Screening films with (100) faces that contain gold for a target work function

Out of 9 films with (100) faces that contain gold, I wanted one whose work function came to 4.442 eV within 0.060 eV. I ran r2SCAN calculations in VASP, one candidate after another.

The mean nearest-neighbour distance of each candidate was already known from earlier calculations:

\begin{tabular}{lrrr}
\hline
candidate & crystal structure & film & mean nearest-neighbour distance (Å) \\
\hline
TlAuSe2(100) & I-4m2 & 3.7 Å & 2.542 \\
AgAu3Pd2(100) & C2/m & 6.9 Å & 2.820 \\
Au4IN(100) & I-4m2 & 14.4 Å & 2.205 \\
SrAuSi3(100) & I4mm & 4.4 Å & 2.654 \\
CuAgAu2Sn2(100) & Immm & 6.0 Å & 2.703 \\
BaAu2Sn2(100) & P4/nmm & 7.1 Å & 2.925 \\
GaAu(100) & Pnma & 6.1 Å & 2.600 \\
K2Au3(100) & Immm & 7.3 Å & 2.964 \\
Zr5HfAgAu2(100) & Fmm2 & 6.9 Å & 2.857 \\
\hline
\end{tabular}

I relied on a trend seen in earlier results for films with (100) faces that contain gold: a larger mean nearest-neighbour distance mostly came with a smaller work function.

The first candidate was K2Au3(100), and its work function came out as 3.176 eV.

Too low, so I moved to a smaller mean nearest-neighbour distance and tried TlAuSe2(100), whose mean nearest-neighbour distance is 2.542 Å. The result was 5.599 eV.

The last two points, on a straight line, pointed to a mean nearest-neighbour distance of about 2.744 Å. Among the remaining crystals, CuAgAu2Sn2(100) with 2.703 Å was closest. It gave 4.488 eV.

That matched the target of 4.442 eV within the tolerance, which made this crystal the answer.